# The minimum direct gap of crystals that contain zinc: a targeted search

Among 12 crystals that contain zinc, we seek one whose minimum direct gap equals 2.3 eV within 0.1 eV. The minimum direct gap is computed with LDA in GPAW 26.7.0, for a single candidate per run. The table below lists the mean nearest-neighbour distance of each candidate, known from earlier calculations.

\begin{tabular}{lrr}
\hline
candidate & structure & mean nearest-neighbour distance (Å) \\
\hline
MgZnCdTe3 & P3m1 & 2.670 \\
ZnBeTeSe & P3m1 & 2.307 \\
Zn8Te2Se3S3 & P3m1 & 2.367 \\
Zn2Cd2SeS3 & P3m1 & 2.355 \\
MgZn2Se3 & I-4m2 & 2.435 \\
MgZnGe2O6 & R3 & 1.890 \\
ZnCu2SiSe4 & I-42m & 2.331 \\
HfZnN2 & P3m1 & 1.992 \\
ZnSe2 & Pa-3 & 2.441 \\
YZnAgP2 & P3m1 & 2.514 \\
Zn3CdS4 & P3m1 & 2.309 \\
BaSr2Zn3O6 & C2 & 2.034 \\
\hline
\end{tabular}

Among crystals that contain zinc, a larger mean nearest-neighbour distance mostly goes with a smaller minimum direct gap, as earlier results show. We use this to choose which candidate to calculate.

We start with ZnSe2 and obtain a minimum direct gap of 0.7 eV. That is too low, so a crystal with a smaller mean nearest-neighbour distance is next: BaSr2Zn3O6, with a mean nearest-neighbour distance of 2.034 Å. It gives 2.3 eV. That meets the target of 2.3 eV, so the search stops with this crystal.